On the biaxial strain in the (0001) plane needed for a given density in ZrHfN2 (R-3m)

The question here is the biaxial strain in the (0001) plane at which ZrHfN2 (R-3m) attains a density of 10.87 g/cm³, within 0.01 g/cm³, and it is answered by calculations with PBEsol in VASP. Runs could be performed at -2.25, -1.5, -0.75 and 0 % and at no other settings.

Starting at 0 %, the value obtained is 10.68 g/cm³. The value so far was too low. Since stretching a crystal usually lowers its density, the next run moved to -1.5 %, which gave 10.87 g/cm³. That result is within the tolerance, and no further runs were needed.